# Setting the strain along [0001] under uniaxial stress to hit a target mean nearest-neighbour distance for BaPbSO (R3m)

The question was which strain along [0001] under uniaxial stress brings the mean nearest-neighbour distance of BaPbSO (R3m) to 2.7231 Å, give or take 0.0004 Å. I answered it with MACE-MPA-0 runs in MACE. The calculations can only be done at -2, -1, 0, +1 and +2 %, so those are the values to pick from.

I started at 0 %. That gave 2.7279 Å.

The value was too high. With one point I didn't know the direction, so I tried +2 %. That gave 2.7232 Å. This lies within the tolerance of the target. The search took two runs.